The question is which of 13 films that contain selenium has an ionisation energy equal to 5.8 eV to within 0.1 eV. Candidates are calculated one after another with PBEsol, using VASP 6.6.1. Values of band gap for all candidates are available from earlier calculations and are given in the table.

| candidate | crystal structure | film | band gap (eV) |
|---|---|---|---|
| Ge2TeSe(11-20) | R3m | 4.0 Å | 0.561 |
| GaAgTeSe(010) | Cc | 8.6 Å | 1.283 |
| Zn4Se3S(11-20) | R3m | 7.9 Å | 2.040 |
| Zn5Se2S3(11-20) | R3m | 7.7 Å | 2.366 |
| HgSe(110) | zinc blende | 6.5 Å | 0.660 |
| NaGdSeS(11-20) | R3m | 6.1 Å | 0.786 |
| Si5Se2O8(001) | – | 9 Å, Se at the surface | 2.371 |
| Cd2Pb3Se5(010) | C2/m | 9.0 Å | 0.856 |
| Zn4SeS3(11-20) | P3m1 | 5.7 Å | 2.546 |
| MgCd2Se3(100) | I-4m2 | 6.4 Å | 1.755 |
| Cd3TeSe2(110) | Cmc2_1 | 13.0 Å | 1.214 |
| Tl2BiSbSe4(010) | C2/m | 8.4 Å | 1.044 |
| Sn2Pb3Te4Se(100) | I4mm | 4.5 Å | 0.936 |

The choice is guided by earlier results for films that contain selenium: in these, the ionisation energy is mostly higher where the band gap is larger.

1. The search begins with NaGdSeS(11-20), which gives 4.4 eV.
2. Below target. Selecting a larger band gap: Zn5Se2S3(11-20), band gap 2.366 eV, result 6.0 eV.
3. Joining the last two results by a straight line gives a band gap of about 2.168 eV for the target. The closest candidate left is Zn4Se3S(11-20), at 2.040 eV, which yields 5.8 eV.

The value lies within the tolerance around the target of 5.8 eV, so this crystal is the one sought.